The question addressed here is which biaxial strain in the (001) plane gives VMn (CsCl type) a Fermi velocity of 5.437 ×10⁵ m/s, to within 0.030 ×10⁵ m/s. Runs are carried out with PBE in GPAW 26.7.0. It should be borne in mind that the workflow permits runs at -3, -2, -1 and 0 % alone.

At 0 %, the starting point, the result is 5.701 ×10⁵ m/s. Next is −2 %, which gives 5.441 ×10⁵ m/s. It was chosen because the first run, at an extreme of the range, gave a value above the target, so only one side of the range was left to search. The target is reached to within tolerance, and the search ends.